**Screening of crystals that contain tungsten for a prescribed Debye temperature**

Objective: identify which of 12 crystals that contain tungsten has a Debye temperature of 350 K, within 8 K. The Debye temperature is calculated for one candidate at a time with PBEsol in the unnamed plane-wave code.

The volume per atom of each candidate, known from earlier calculations, is listed below.

```
candidate  structure  volume per atom (Å³)
ReW3        P4_2/mmc                15.620
TiTaRuW        F-43m                15.278
VWSi3Ge         P4mm                13.343
IrW3O8          Immm                11.006
TiWN             R3m                11.902
IrWGe2       Heusler                14.447
Co4W            I4/m                11.149
W2SiGe3         Amm2                14.519
VWCS             R3m                11.913
TaVW2         P4/mmm                15.419
Ta5W4Mo       P4/mmm                16.459
Ni2W            Cmcm                11.990
```

Among crystals that contain tungsten, a larger volume per atom has mostly gone with a lower Debye temperature in earlier results. The next candidate is chosen on this basis. Starting with VWSi3Ge, the calculation yields a Debye temperature of 620 K. Above target. Selecting a larger volume per atom: Ta5W4Mo, volume per atom 16.459 Å³, result 285 K. The two most recent results, on a straight line, reach the target at a volume per atom of approximately 15.854 Å³. Calculated next: ReW3 (15.620 Å³), with 355 K. This is the crystal that was looked for. No further candidates are examined.